### Finding the share of Ga replaced by Al that gives AgGaS2 (I-42d) the wanted band gap

We want the share of Ga replaced by Al at which AgGaS2 (I-42d) has a band gap of 2.100 eV, within 0.050 eV. The calculations for this are done with rMS-RPBEl in VASP. Keep in mind that the structures were first relaxed with HSE06, and only then were the values calculated with another method. Only the settings 0, 25, 50, 75 and 100 % can be used for the runs, so we have to pick from this list.

The first run, at 25 %, gives 1.606 eV.

We are below the target, and one run is not enough to know the direction. So the next run is at 75 %, and it gives 2.092 eV.

We have hit the target of 2.100 eV closely enough, so no more runs are needed. In total the search took two runs.